To locate the biaxial strain in the (001) plane at which Sc2Al3InN6 (Amm2) attains a band gap of 0.510 eV within 0.020 eV, we performed PBE+rVV10L calculations in VASP at several settings. As a preliminary step, the crystal structures had been relaxed with PBE, and these structures were then used unchanged. Only the settings -2, -1, 0, +1 and +2 % are admissible in the runs, which means that the search proceeds over these values alone.

We begin at 0 %, where the calculation yields 0.602 eV. Since the value is too high and a single point cannot indicate which way to proceed, a second run at +1 % follows. It gives 0.697 eV. Drawing a straight line through the two most recent results, we estimate that the target is reached near −1.0 %. We therefore run at −1 %, the closest available setting, and obtain 0.500 eV. That is close enough to the target, so the search stops at this point, having taken three runs.